Calculations with PET-MAD-S 1.6 in UPET 0.3.1 are used, one candidate at a time, to find which of 16 crystals of space group R3m has a shear modulus of 33 GPa to within 4 GPa. For each candidate, the mean nearest-neighbour distance is already known from earlier calculations and is given in the following table.

| candidate | mean nearest-neighbour distance (Å) |
|---|---|
| AlInAs2 | 2.50 |
| Zr4Te3SeS4 | 2.66 |
| CsRbSI3Br3 | 2.90 |
| Ga3Pt2Sn | 2.58 |
| B4SbAs2P | 2.05 |
| Al7As6P | 2.44 |
| Hg5SeS4 | 2.58 |
| HfTiSiN | 2.29 |
| GaAlSb2 | 2.67 |
| AlInBiP | 2.60 |
| Sn4Te3SeS4 | 2.69 |
| ZrHfSiN | 2.38 |
| In2SbAs | 2.69 |
| TiMoCN | 2.12 |
| Y2ScInN4 | 2.35 |
| TiTaNb2N4 | 2.15 |

For crystals of space group R3m, earlier results indicate that a larger mean nearest-neighbour distance usually comes with a lower shear modulus. The search uses this as a guide. With HfTiSiN as the first candidate, the result is 92 GPa. With the value too high, AlInBiP follows, having a larger mean nearest-neighbour distance of 2.60 Å. It gives 23 GPa. Since the value is too low, a crystal with a smaller mean nearest-neighbour distance is chosen next. This is Ga3Pt2Sn, with 2.58 Å, and it gives 17 GPa. Moving away from the target, the result for Ga3Pt2Sn runs against the rule of thumb, and mean nearest-neighbour distance evidently is not all that counts. The search goes on. To bring the value up, the next candidate is AlInAs2, whose mean nearest-neighbour distance is smaller at 2.50 Å. The result is 31 GPa. With this result inside the tolerance, the search among crystals ends after four runs.